### The thickness of a film with (11-20) faces at which CoPdO2 (R-3m) reaches a target mean nearest-neighbour distance

The task is to set the thickness of a film with (11-20) faces so that the mean nearest-neighbour distance of CoPdO2 (R-3m) is 1.919 Å, give or take 0.001 Å. We use CHGNet 0.3.0 calculations in the chgnet package. The runs are limited to 4.3, 5.7, 7.2 and 8.6 Å.

We start at 5.7 Å. The result is 1.909 Å.

That is too low. To find out which way to go, we make a second run at 4.3 Å. The result is 1.892 Å.

The last change made the result worse. So we go to the other side, to 7.2 Å. This gives 1.919 Å.

That is close enough to the target of 1.919 Å. The search stops here.